Dependence of the minimum direct gap of Mo2SeS3 (P3m1) on the strain along [11-20] under uniaxial stress

This section determines the strain along [11-20] under uniaxial stress that brings the minimum direct gap of Mo2SeS3 (P3m1) to 1.976 eV, to within 0.004 eV, using HSE06@PBE as implemented in GPAW 26.7.0. All structures had first been relaxed using PBE+D3(BJ), and these calculations start from the relaxed geometries. Calculations are available only at the settings -0.5, 0, +0.5 and +1 %.

At +1 %, the first calculation yields 1.896 eV. The result of the first run, made at an end of the range, is too low. Only settings on one side are left, and 0 % comes next, giving 1.951 eV. The last two results, joined by a straight line, point to about -0.45 %. Since the nearest available setting is -0.5 %, the next run is made there. It gives 1.978 eV. The result falls within the tolerance, which ends the search after three runs.